The aim is to find the strain along [0001] under uniaxial stress at which Mg2TiGeO6 (R3) has an effective hole mass of 1.56 mₑ, within 0.01 mₑ. Each run is a PBEsol calculation in VASP 6.6.1. The available settings are -0.8, 0, +0.8 and +1.6 %, and runs at any other setting are not possible.

Starting at 0 % gives 1.54 mₑ.

Too low. To find the direction, a second run follows at -0.8 %, giving 1.60 mₑ.

-0.8 % and 0 % are adjacent and their results straddle 1.56 mₑ. Neither is close enough. 0 % gives the smaller deviation, with 1.54 mₑ. On a straight line, 1.56 mₑ would be reached at about -0.27 %.